## Screening crystals that contain caesium for a specified Young's modulus

Which of these 10 crystals that contain caesium reaches a Young's modulus of 18 GPa, within 1 GPa? Candidates are calculated singly with PET-OMAD-S in UPET. Below, mean nearest-neighbour distance for each candidate, taken from earlier calculations.

```
candidate                  mean nearest-neighbour distance (Å)
Cs2AgSbCl6 (Fm-3m)                                       2.861
Cs2InAuCl6 (P4/mmm)                                      2.736
Cs2InTlCl6 (P4/mmm)                                      2.861
CsRbSnBr6 (F-43m)                                        2.881
Cs2GaTlCl6 (P4/mmm)                                      2.787
CsKMgSe2 (P-4m2)                                         2.974
CsSnI3 (cubic perovskite)                                3.313
Cs2AuPCl6 (P4/mmm)                                       2.652
CsKIBr (P4mm)                                            3.430
CsBiTe2 (R-3m)                                           3.302
```

Earlier results for crystals that contain caesium show that a larger mean nearest-neighbour distance mostly goes with a lower Young's modulus. This guides the choice. The first candidate is Cs2AgSbCl6, with a Young's modulus of 28 GPa. This is too high, so a crystal with a larger mean nearest-neighbour distance comes next: CsBiTe2, with a mean nearest-neighbour distance of 3.302 Å. It gives 30 GPa. The value for CsBiTe2 is further off than before, against the rule of thumb. Mean nearest-neighbour distance is not all that matters, and the search continues. To bring the value down, we choose a larger mean nearest-neighbour distance. CsKIBr has 3.430 Å and gives 15 GPa. The last two results, on a straight line, meet the target at a mean nearest-neighbour distance of about 3.404 Å. Nearest among those left: CsSnI3, 3.313 Å, giving 18 GPa. The search ends here: this crystal is the one sought, after four runs.